# Strain along [001] under uniaxial stress needed to reach a target uniaxial stress in In2AsP (P-4m2)

We look for the strain along [001] under uniaxial stress at which the uniaxial stress of In2AsP (P-4m2) equals 0.511 GPa, allowing a tolerance of 0.100 GPa. The answer comes from calculations with PBEsol in Quantum ESPRESSO 7.5. For this question, results exist at -2, -1, +1 and +2 % only.

We begin at -1 %, where the calculation gives -0.503 GPa. The value so far is too low. Since more stretching needs more tensile stress, the next setting to try is +2 %, which gives 1.044 GPa. A straight line through the last two runs reaches the target at about +1.0 %. The nearest available setting is +1 %, which gives 0.513 GPa. Since this lies within the tolerance, the search is finished.